### Selecting a crystal from crystals of space group I4mm that contain platinum by its mean nearest-neighbour distance

Which of 10 crystals of space group I4mm that contain platinum has a mean nearest-neighbour distance of 2.57 Å, within 0.01 Å? To answer this, the mean nearest-neighbour distance was calculated one candidate at a time using PBE in GPAW.

The mean atomic mass of every candidate is already known and is listed in the table below.

| candidate | mean atomic mass (u) |
|---|---|
| CoPt3Si4 | 94.6 |
| PtWGe | 150.5 |
| CoNiPt | 104.2 |
| PdPt3Si4 | 100.5 |
| NiPt3Si4 | 94.5 |
| CoNiPtSi6 | 53.5 |
| CoCuPt | 105.9 |
| FeCoPt | 103.3 |
| Pt6SbAs | 170.9 |
| Al2NiPtRu | 81.8 |

Earlier results for crystals of space group I4mm that contain platinum show that those with a higher mean atomic mass mostly also have a larger mean nearest-neighbour distance, and this trend was used to guide the choice of candidates. The search begins with PdPt3Si4, for which the calculation gives 2.45 Å. The result is too low, which points to a higher mean atomic mass. The next candidate is therefore PtWGe, with a mean atomic mass of 150.5 u, and it gives 2.63 Å. As this is too high, a crystal with a lower mean atomic mass was needed, so CoCuPt (mean atomic mass of 105.9 u) came next and gave 2.57 Å. This is close enough to the target of 2.57 Å, so this crystal is the one that was sought, found after three runs.